Target lattice parameter c of Mg3BiAs2P (P-6m2) and the corresponding pressure

For Mg3BiAs2P (P-6m2), the pressure that brings the lattice parameter c to 10.8125 Å within 0.0070 Å was sought through calculations with r2SCAN in VASP 6.6.1. No settings other than 0, 0.5, 1, 1.5 and 2 GPa can be used in the calculations.

The first run, at 0 GPa, gave 10.9446 Å. Because pressure usually shortens the lattice parameters, a value that is too high indicates on which side the next setting should lie. Accordingly, 0.5 GPa was tried, with a result of 10.9099 Å. By a linear estimate, the target is reached at about 1.90 GPa. The run at the nearest setting, 2 GPa, yielded 10.8118 Å. The value agrees with the target of 10.8125 Å within the tolerance, and the search was therefore stopped after three runs.

The table below gives every run in the sequence in which it was carried out.

```
pressure (GPa),c (Å)
0,10.9446
0.5,10.9099
2,10.8118
```